For SiGe (C2/c), we want the pressure at which its volume per atom equals 21.277 Å³ within 0.020 Å³. Runs with MACE-MPA-0 in MACE settle this. Calculations were possible only at 0, 0.5, 1, 1.5 and 2 GPa.

Our first run is at 1 GPa, and it comes out at 21.468 Å³. The value so far is too high. Since pressure lowers the volume per atom, the next setting should lie on the side that corrects this, so we try 1.5 GPa, which gives 21.343 Å³.

That moved in the right direction, though not far enough. The next run is further on, at 2 GPa, with 21.223 Å³. The results for 1.5 GPa and 2 GPa, two neighbouring settings, bracket the target of 21.277 Å³, but each lies outside the tolerance. The nearest is the one for 2 GPa, which gives 21.223 Å³. A straight line between the two results crosses the target at about 1.77 GPa.

The runs discussed so far are summarised below in the order in which they were performed.

<table>
<tr><th>pressure (GPa)</th><th>volume per atom (Å³)</th></tr>
<tr><td>1</td><td>21.468</td></tr>
<tr><td>1.5</td><td>21.343</td></tr>
<tr><td>2</td><td>21.223</td></tr>
</table>